This study addressed the strain along [001] under uniaxial stress required for a density of 5.81 g/cm³ in W2MoO9 (Cmmm), within 0.01 g/cm³. The density was calculated with PBE using SIESTA. Only the settings -1.5, 0, +1.5 and +3 % were available for the calculations.

A first calculation was performed at +1.5 % and yielded 5.89 g/cm³.

The next step followed from the fact that stretching a crystal usually lowers its density. Given that the value so far was too high, +3 % was evaluated and produced 5.81 g/cm³.

The result was accordingly accepted as matching the target of 5.81 g/cm³, and the search was stopped.